Here's the question: at which pressure does the lattice parameter c of ZrTiGe2O6 (Pmm2) reach 4.32 Å, to within 0.01 Å? We answer it with PBEsol calculations in GPAW. Our options for the calculation are 0, 3, 6 and 12 GPa. Any answer has to be one of these.

The first run, at 0 GPa, gives 4.42 Å.

So far the result is too high. We know that pressure usually shortens the lattice parameters. That points us to 6 GPa, which comes out at 4.26 Å.

If the change were linear, the target would be at about 3.7 GPa. Nearest to that is 3 GPa, and the run there gives 4.32 Å.

Here the result is inside the tolerance, and the search is done after three runs.